The question was which of these 12 crystals of space group P4/mmm that contain oxygen reaches a Debye temperature of 610 K, give or take 20 K. I worked through them one by one with MACE-MPA-0 in MACE 0.3.16. For each candidate, the mean nearest-neighbour distance is known from calculations done before:

```
candidate   mean nearest-neighbour distance (Å)
Y2Sc2O                                   2.5484
BaSr2Ge3O9                               2.0962
MgTiAl2O6                                1.9512
SrTiAl2O6                                1.9784
Ba2LuTaO6                                2.2197
SrCaCu2O4                                2.1128
Sr2TaInO6                                2.1699
SrNb2PbO6                                2.2098
MgZrAl2O6                                1.9686
CaSnSO2                                  2.3098
La2ScTiO6                                2.1505
MgHfAl2O6                                1.9665
```

Among crystals of space group P4/mmm that contain oxygen, a larger mean nearest-neighbour distance has mostly gone with a lower Debye temperature in earlier results. I let that steer which candidate to try.

The first candidate was CaSnSO2. Its Debye temperature is 419 K.

That was too low. I tried SrCaCu2O4 next, with a mean nearest-neighbour distance of 2.1128 Å, which is smaller, and found 496 K.

Too low. Next I took SrTiAl2O6, whose mean nearest-neighbour distance is smaller (1.9784 Å), and got 723 K.

From a linear estimate based on the last two results, the target should be near a mean nearest-neighbour distance of 2.0453 Å. The closest remaining candidate is BaSr2Ge3O9, at 2.0962 Å, which gave 610 K.

So this is the crystal I was looking for, and I stopped after four runs.